At which biaxial strain in the (001) plane does the density of ZrHfO4 (P-4m2) reach 8.25 g/cm³, to within 0.01 g/cm³? Calculations with PBEsol in VASP answer this. The available settings are 0, +0.5, +1 and +1.5 %, and no others.

A first run is made at 0 %. It gives 8.44 g/cm³. The value so far is too high. Since stretching a crystal usually lowers its density, the next setting is +0.5 %, on the side this points to. It gives 8.37 g/cm³. Drawing a straight line through the last two results puts the target near +1.36 %. At +1.5 %, the nearest available, the value is 8.24 g/cm³. This is close enough, and the search ends.